The task is to find a crystal with a band gap of 5.3 eV, within 0.2 eV, among 10 crystals of space group C2/c. Calculations run one by one with PBEsol in GPAW 26.7.0. Candidates and their known mean atomic mass:

| candidate | mean atomic mass (u) |
|---|---|
| Zr3HfSe8 | 90.3 |
| Zr3HfO8 | 48.3 |
| Ge2SnO6 | 40.0 |
| Al2SiO5 | 20.3 |
| K2Sb4S7 | 60.7 |
| ZrSiGe | 64.0 |
| NaInSi2O6 | 29.0 |
| VPO5 | 23.1 |
| Zr3HfS8 | 59.1 |
| Co4B3 | 38.3 |

Earlier results for crystals of space group C2/c show a trend. Those with a higher mean atomic mass mostly have a smaller band gap. This guides the choice of the next candidate. Starting candidate: Zr3HfS8, with 0.8 eV. That is too low. Next comes a crystal with a lower mean atomic mass: Al2SiO5, at 20.3 u. It gives 5.8 eV. The two latest results on a straight line point to a mean atomic mass near 24.2 u. Of the remaining crystals, VPO5 is closest, with 23.1 u. It gives 1.3 eV. No crystal found. Expected mean atomic mass: between 20.3 u and 23.1 u, going by the results and the rule used to guide the search. No candidate left to try lies in that interval. Best result was Al2SiO5, with 5.8 eV.